This section asks which pressure gives HfTi2NbSi4 (Pmmm) a lattice parameter c of 7.518 Å, within 0.003 Å, and answers it with PBEsol calculations in GPAW. Calculations can be done at 0, 2.5, 5, 7.5 and 10 GPa and at no other setting.

At 0 GPa, the first run gives 7.569 Å. It is known that pressure usually shortens the lattice parameters. With the current value too high, the search continues at 2.5 GPa, which yields 7.552 Å.

A straight line through the two latest results crosses the target near 7.5 GPa. The closest available setting is 7.5 GPa, and it yields 7.517 Å. This is within the tolerance, and the search ends.